Calculations with LDA in VASP 6.6.1 show at which strain along [11-20] under uniaxial stress the mean nearest-neighbour distance of AlGa2In2N5 (R3m) comes to 2.1211 Å, within 0.0020 Å. The available settings are 0, +1, +2 and +3 %. No others can be used.

The search begins at 0 %, with a result of 2.1456 Å.

The search started from an extreme setting. That run gave a value that was too high. All remaining settings therefore lie on one side. The next choice was +2 %, which gave 2.1212 Å.

The value falls within the tolerance. The search took two runs in all.